Search for the pressure that gives BN (P-6m2) a target lattice parameter a

Target: a lattice parameter a of 2.5141 Å for BN (P-6m2), within 0.0008 Å, reached by adjusting the pressure. Each run is a vdW-DF-cx calculation in VASP 6.6.1. Runs can be performed at the following settings only: 0, 2, 4 and 8 GPa.

The search begins at 2 GPa, which gives 2.5093 Å.
So far the result is too low. It is known that pressure usually shortens the lattice parameters. The next setting was therefore 0 GPa, which gave 2.5137 Å.
This result lies within the tolerance, so no further runs are needed. Total: two runs.